### A target surface energy among films that contain tin

Using LDA in VASP, we calculate the surface energy of 13 films that contain tin one at a time until one reaches 1.4 J/m², within 0.1 J/m².

From earlier calculations, the mean nearest-neighbour distance of each candidate is already known, and the values are listed below.

| candidate | crystal structure | film | mean nearest-neighbour distance (Å) |
|---|---|---|---|
| GeSn2C(11-20) | R3m | 3.9 Å | 2.20 |
| HfSnO4(100) | Cmmm | 6.7 Å | 1.99 |
| MgSnO3(11-20) | R-3 | 10.5 Å | 2.00 |
| SnPbTe2(11-20) | R-3m | 8.9 Å | 2.96 |
| Ag3Sn(100) | Pmmn | 7.1 Å | 2.88 |
| Cu3Sn(100) | Pmmn | 8.4 Å | 2.56 |
| Li2AgSn(110) | Heusler | 6.7 Å | 2.67 |
| SnSeS(110) | I4_1md | 10.6 Å | 2.56 |
| MgSn(100) | Pmmn | 10.6 Å | 2.90 |
| SnSiO4(100) | P-42_1m | 8.9 Å | 1.79 |
| SnO2(100) | I4_1/amd | 4.0 Å | 1.99 |
| NiSnSb2(11-20) | R3m | 8.3 Å | 2.54 |
| Pd2GeSn(100) | Pmn2_1 | 5.3 Å | 2.49 |

Since earlier results for films that contain tin show that a larger mean nearest-neighbour distance mostly comes with a lower surface energy, we choose the next candidate with this in mind.

For the first candidate, NiSnSb2(11-20), the calculation gives 0.2 J/m².

The value is too low. A smaller mean nearest-neighbour distance should help, so we take HfSnO4(100), whose mean nearest-neighbour distance is 1.99 Å, and obtain 1.1 J/m².

The linear estimate from the last two results is a mean nearest-neighbour distance of roughly 1.81 Å. Among those left, SnSiO4(100), at 1.79 Å, is nearest, and its calculation gives 1.4 J/m².

The search is finished after three runs, since SnSiO4(100) gives 1.4 J/m² and so meets the target of 1.4 J/m².